AlAs (zinc blende): mean nearest-neighbour distance against biaxial strain in the (110) plane

At what biaxial strain in the (110) plane does the mean nearest-neighbour distance of AlAs (zinc blende) reach 2.433 Å, within 0.002 Å? To be settled by PBEsol calculations in ABINIT 10.8.3. The available settings are -2.4, -1.6, -0.8 and 0 %. No runs are possible between or beyond them.

The first calculation, at -0.8 %, comes out at 2.444 Å. The result is too high, and stretching a crystal usually moves its atoms apart. Moved to -2.4 % accordingly, which gives 2.421 Å. The last two runs, joined by a straight line, meet the target at roughly -1.57 %. Using -1.6 %, the nearest available, gives 2.432 Å. Inside the tolerance, so search finished. Total: three runs.